Search over strain along [100] under uniaxial stress for the target transverse strain of La3NbO7 (Cmcm)

For La3NbO7 (Cmcm), we vary the strain along [100] under uniaxial stress and calculate the transverse strain with PET-MAD-S 1.6 in UPET 0.3.1 until it meets -0.5 %, within 0.1 %. Our setup supports runs at -2.4, -1.2, +1.2 and +2.4 % only.

Starting at +2.4 %, the calculation gives -1.0 %. The value so far is too low. Since a crystal that is stretched in one direction usually shrinks across it, the search moves to -1.2 %, which gives 0.5 %. The last two runs, joined by a straight line, point to roughly +1.2 %. At +1.2 %, the nearest available setting, the result is -0.5 %. The target of -0.5 % is met within the tolerance, so no further run is needed.